Search over pressure for a target minimum direct gap in H5C9SClO (P-1)

We looked for the pressure at which H5C9SClO (P-1) has a minimum direct gap of 2.354 eV, to within 0.040 eV, using DD-RSH-CAM in VASP. The structures used here had been relaxed beforehand with r2SCAN+D3(BJ). Runs were only possible at 0, 2, 4 and 8 GPa.

The search began at 0 GPa. The result was 3.085 eV. After the first run at the end of the range gave too high a value, the only settings left were on one side of it. We ran 4 GPa next. The result was 2.631 eV. Drawing a straight line through the last two results put the target near 6.4 GPa. The closest setting we could use was 8 GPa. It gave 2.382 eV. It lay within the tolerance, and the search stopped there.

The following table lists the runs in the order in which they were done.

| pressure (GPa) | minimum direct gap (eV) |
|---|---|
| 0 | 3.085 |
| 4 | 2.631 |
| 8 | 2.382 |